In this example we search for a value of the biaxial strain in the (001) plane. At that value, the density of SrCd4Ir (Pmma) should be 8.606 g/cm³, give or take 0.020 g/cm³. We use PBEsol in Quantum ESPRESSO for every run. Keep in mind that only a few settings are available. They are -1.5, 0, +1.5 and +3 %.

At +1.5 %, the first calculation yields 8.654 g/cm³.

The current value is too high. Here the physics helps, since stretching a crystal usually lowers its density. The next setting is therefore +3 %. It gives 8.531 g/cm³. The settings +1.5 % and +3 % are neighbours. The target of 8.606 g/cm³ lies between their results. Neither result is within the tolerance, though. The closer one is +1.5 %, with 8.654 g/cm³. A straight line between the two results reaches the target at about +2.1 %.